To see where the volume per atom of HfSiO4 (F-43m) comes to 22.834 Å³ within 0.010 Å³, I varied the strain along [111] under uniaxial stress and calculated each case with PBEsol in VASP 6.6.1. Any run I do has to be at one of -3.6, -2.4, -1.2 and 0 %, as no other settings are possible.

Starting at 0 %, I got a value of 22.975 Å³. The value so far was too high. Since stretching a crystal usually gives it more volume, I knew which side to go to, and the next run at -1.2 % gave 22.907 Å³. A straight line through the last two runs reaches the target at about -2.5 %. The nearest setting I could use was -2.4 %, and it gave 22.828 Å³. This is close enough to 22.834 Å³, and the search ended with that run.

Below are all the runs I just described, in the order I made them.

| strain (%) | volume per atom (Å³) |
|---|---|
| 0 | 22.975 |
| -1.2 | 22.907 |
| -2.4 | 22.828 |